Using GPAW 26.7.0 with HSE06@PBE, I determine at which biaxial strain in the (001) plane the minimum direct gap of Ge4TeSeS2 (Pm) is 1.272 eV, to within 0.010 eV. Before these calculations, I had relaxed the crystal structures with rev-vdW-DF2. My calculations are restricted to the settings -2, -1, 0, +1 and +2 %, so I cannot evaluate any value in between.

Run 1 is at 0 %. It gives 1.207 eV. This is too low. With only one run, I cannot tell which way to go, so I try -1 % next. It gives 1.115 eV.

A straight line through the last two runs reaches the target at about +0.7 %. The nearest available setting is +1 %, which gives 1.213 eV. From a straight line through the last two results, I expect the target near +2.2 %. At +2 %, the nearest setting I can use, the result is 1.270 eV. This meets the target of 1.272 eV: at +2 %, the value is 1.270 eV. The search took four runs.

I list the complete sequence of runs below, in the order in which I performed them.

| strain (%) | minimum direct gap (eV) |
|---|---|
| 0 | 1.207 |
| -1 | 1.115 |
| 1 | 1.213 |
| 2 | 1.270 |